## Finding the share of Ga replaced by Hg that gives Ga3AsP2 (Cm) a target distance to the site's neighbours

For Ga3AsP2 (Cm), the share of Ga replaced by Hg giving a distance to the site's neighbours of 2.459 Å within 0.010 Å is sought through GFN1-xTB calculations in tblite. We considered exclusively the values 0, 5.56, 8.33 and 16.67 %.

Initially, at 5.56 %, the value is 2.643 Å.

This is too high, and one run does not indicate the direction, so a second run at 8.33 % follows. It gives 2.650 Å.

Since the previous step moved away from the target, the search turns to 0 %, yielding 2.454 Å.

This value is within the tolerance, and the search stops here after three runs.